# Pressure needed to reach a target lattice parameter b in TaRuS4 (P2_1/c)

For TaRuS4 (P2_1/c), the question is which pressure gives a lattice parameter b of 5.62 Å, within 0.01 Å. Calculations with CHGNet 0.3.0, run in the chgnet package, are used to answer it. The runs were limited to 0, 5, 10 and 15 GPa, and any answer has to be chosen from among these settings.

We begin at 0 GPa, where the calculation gives 5.93 Å. Because pressure usually shortens the lattice parameters, a result that is too high tells us which side to search on. The next run uses 10 GPa and gives 5.65 Å. Since the last step helped but fell short, we move further, to 15 GPa, where the value is 5.62 Å. This is within the tolerance, so the search ends here.